Finding a target volume per atom among crystals that contain magnesium

Which of these 13 crystals that contain magnesium reaches a volume per atom of 10.53 Å³, to within 0.70 Å³? Candidates were calculated one by one, PBEsol in the unnamed code.

The mean atomic mass of each candidate is already known:

```
candidate	mean atomic mass (u)
MgCd3Se2S2 (Cmm2)	73
MgCdHg3S5 (Imm2)	90
MgZn2N2 (P-3m1)	37
MgMnF6 (Fm-3m)	24
MgHg3S4 (P3m1)	94
Mg2VO3 (C2/m)	25
Sr2MgIn3Ag2 (I4mm)	95
Mg2Ge (I4/mcm)	40
Li2Mg2BiAs (P2_1/m)	58
Mg3VO4 (Pm-3m)	23
MgGa2Se4 (I-4)	69
MgZn2Te3 (P6_3mc)	90
Mg4HfSiO8 (F-43m)	31
```

Previous results for crystals that contain magnesium say that a higher mean atomic mass mostly means a larger volume per atom, at least within this group. The search relies on that. I started with MgCd3Se2S2. Result: 25.81 Å³. Too high. Moving to a lower mean atomic mass, I ran Mg3VO4 (mean atomic mass 23 u) and got 9.41 Å³. A linear estimate through the last two runs gives about 26 u in mean atomic mass. The closest candidate not yet run is Mg2VO3, at 25 u. It gives 9.32 Å³. The rule of thumb fails for Mg2VO3: its result is further from the target, so mean atomic mass is not all that counts. Since the value is too low, a higher mean atomic mass is needed. Mg4HfSiO8, with 31 u, gives 10.50 Å³. That is close enough to 10.53 Å³ to be within the tolerance, so this crystal is the one sought.